Out of 15 crystals of two elements, we want the one with a band gap of 3.40 eV, within 0.20 eV. Calculations use TPSS in VASP 6.6.1 and treat one candidate at a time. The structures used here were not relaxed with the same method: they had been relaxed with rev-vdW-DF2 beforehand. The following table gives the known mean atomic mass of each candidate.

```
candidate   structure  mean atomic mass (u)
NiO         rock salt                    37
CdF2             Pnnm                    50
PdSe2            Pa-3                    88
PdBi2          I4/mmm                   175
PdSe2            Pbca                    88
ReTe2            Pa-3                   147
Sb2Se3           Pnma                    96
PdSe2        P6_3/mmc                    88
GeS          wurtzite                    52
BN               Fmm2                    12
PbF2             Pnma                    82
GeS              Cmcm                    52
GeF2       P2_12_12_1                    37
BN                R3m                    12
SnF2       P2_12_12_1                    52
```

Earlier results for crystals of two elements show that those with a higher mean atomic mass mostly have a smaller band gap. We use this to decide which candidate to try next. Starting with NiO, we find a band gap of 0.00 eV. With the value too low, the next choice is BN (Fmm2), which has a lower mean atomic mass of 12 u and gives 3.52 eV. We have found the crystal we were looking for, after two runs.